## Finding the pressure that gives MgZn2SnO4 (P-42m) a chosen lattice parameter a

For MgZn2SnO4 (P-42m), the lattice parameter a should reach 4.83 Å, within 0.01 Å. The task is to find the pressure at which this happens. Each run is a PBE calculation in SIESTA. Runs are possible only at the following settings: 0, 4, 8 and 12 GPa.

The search begins at 0 GPa. Here the result is 4.87 Å.

So far the result is too high. Since pressure usually shortens the lattice parameters, the next setting should be 8 GPa. The run with 8 GPa gives 4.79 Å.

A straight line through the last two runs reaches the target at about 4.0 GPa. The nearest available setting is 4 GPa. It gives 4.83 Å.

This is within the tolerance. The search is complete.

The following table gives each run in the order of calculation.

| pressure (GPa) | a (Å) |
|---|---|
| 0 | 4.87 |
| 8 | 4.79 |
| 4 | 4.83 |